Which of 10 crystals that contain magnesium has a density of 4.43 g/cm³, within 0.20 g/cm³? The density is calculated with AM05 in SIESTA, one candidate at a time. For every candidate the mean atomic mass is known in advance. It is given in the table below.

```
candidate       structure  mean atomic mass (u)
MgSe          zinc blende                  51.6
MgSiP2              I-42d                  28.6
Mg2HfGeO6              R3                  39.6
MgTi2O5            Cmc2_1                  25.0
MgIn            CsCl type                  69.6
KMgScN2             P-4m2                  27.3
Mg4IBr7                Cm                  65.3
MgAu3          Cu3Au type                 153.8
MgCd4HgSe3S3           Cm                  84.0
Mg3ZnSi2O8           R-3m                  23.0
```

To choose among the candidates, we use what earlier results show for crystals that contain magnesium: a higher mean atomic mass mostly comes with a higher density.

1. The search begins with KMgScN2, whose density is 2.37 g/cm³.
2. The result is too low. We move to a crystal with a higher mean atomic mass, MgSe (51.6 u), which gives 3.17 g/cm³.
3. A straight line through the last two results puts the target at a mean atomic mass of about 89.9 u. Of the crystals left, MgCd4HgSe3S3 comes nearest, at 84.0 u, and gives 5.22 g/cm³.
4. From the last two results, a straight line meets the target at a mean atomic mass of roughly 71.5 u. Among those left, MgIn is nearest with 69.6 u, and its result is 4.97 g/cm³.
5. Too high, so a lower mean atomic mass is wanted next. Mg4IBr7, with 65.3 u, gives 3.86 g/cm³.

After five runs, the search ends without a match. The results so far, together with the rule that guided the search, place the wanted mean atomic mass between 65.3 u and 69.6 u, but none of the untried candidates falls in that range. The closest result was that of MgIn, at 4.97 g/cm³.